The aim of this search is to find the biaxial strain in the (100) plane at which the strain normal to the plane of HfTi3O8 (C222) reaches 3.59 %, within 0.40 %. Each run is a CHGNet 0.3.0 calculation in the chgnet package. The set of settings for which runs can be carried out is fixed to -3, -1.5, +1.5 and +3 %.

The search starts at +3 %, where the result is -3.63 %.

Because a crystal that is stretched in a plane usually gets thinner across it, and the value so far is too low, the workflow moves to -1.5 %. This run gives 1.82 %.

The last two results define a straight line that reaches the target at about -3.0 %. Since the closest setting available is -3 %, the next run uses it and gives 3.65 %.

This result is within the tolerance, so the search ends here.

For reference, the following table gives each run in sequence, as it was performed.

| strain (%) | normal strain (%) |
|---|---|
| 3 | -3.63 |
| -1.5 | 1.82 |
| -3 | 3.65 |